The aim here is to find the biaxial strain in the (0001) plane at which Ga3InO6 (R3) has a band gap of 1.985 eV, give or take 0.030 eV. Each run uses LDA in SIESTA. Runs can be done only at 0, +1, +2 and +3 %, and at no other settings.

At 0 %, the first result is 2.323 eV. Run one used an extreme setting, and its value was too high. That leaves settings on one side only, and +1 % comes next, giving 2.175 eV. Using a straight line through the two latest runs, the estimate is about +2.3 %. The nearest setting available is +2 %. Result: 2.002 eV. That is within tolerance of the target, so the search stops here after three runs.